# Screening crystals of space group Imm2 for a specified net spin moment per atom

Which of 10 crystals of space group Imm2 has a net spin moment per atom of 0.34 μB, within 0.05 μB? The net spin moment per atom is calculated for one candidate at a time with PBEsol in VASP 6.6.1. The mean nearest-neighbour distance of each candidate is known from previous calculations:

| candidate | mean nearest-neighbour distance (Å) |
|---|---|
| FeNiPd | 2.526 |
| Ni3Pd | 2.493 |
| CdCu2SnO4 | 1.987 |
| FeCoPd | 2.514 |
| ZrFePbBiO6 | 2.029 |
| ZrHf2TiVN5 | 2.149 |
| V2SiSnO8 | 1.842 |
| CoCuPt | 2.561 |
| HfAl2Cu2SnO8 | 1.959 |
| Mg4Cr4P4BrCl3 | 2.410 |

Trend from earlier results, limited to crystals of space group Imm2: larger mean nearest-neighbour distance, mostly larger net spin moment per atom. Candidates are picked accordingly.

Starting with ZrFePbBiO6 gives a net spin moment per atom of 0.50 μB. This is too high, so the next candidate has a smaller mean nearest-neighbour distance: HfAl2Cu2SnO8, with 1.959 Å. It gives 0.03 μB. The straight line through the last two results reaches the target at a mean nearest-neighbour distance of about 2.005 Å, and CdCu2SnO4 (1.987 Å) is closest among those left. It gives 0.08 μB. The search ended without a match. The wanted crystal should have a mean nearest-neighbour distance between 1.987 Å and 2.029 Å. None of the untried candidates lies in this interval. Closest: ZrFePbBiO6, with 0.50 μB.